Which strain along [111] under uniaxial stress brings the density of HfRu (CsCl type) to 13.59 g/cm³, within 0.01 g/cm³? Calculations with PET-MAD-S 1.6, done in UPET 0.3.1, settle this. The choice of setting is limited to -1.5, 0, +1.5 and +3 %.

Start at 0 %. The run gives 13.66 g/cm³. The value is too high. We know that stretching a crystal usually lowers its density. So we move to +1.5 %. The result is 13.59 g/cm³. This is within the tolerance. The search ends.